## Target lattice parameter a for SnS (Cmc2_1): a scan over share of S replaced by Se

The target is a lattice parameter a of 4.214 Å for SnS (Cmc2_1), with a tolerance of 0.009 Å. The setting varied is the share of S replaced by Se. Each run uses rev-vdW-DF2 in VASP. Only the settings 0, 25, 62.5, 87.5 and 100 % were available for the runs.

We begin at 0 %. The result is 4.047 Å. Since the first setting lies at one end of the range, a result that is too low leaves only one side open. The search moves to 25 %. This run gives 4.096 Å.

A straight line through the last two runs reaches the target at about 85 %. The nearest available setting is 87.5 %. It gives 4.216 Å. The tolerance is met, and the search stops after three runs.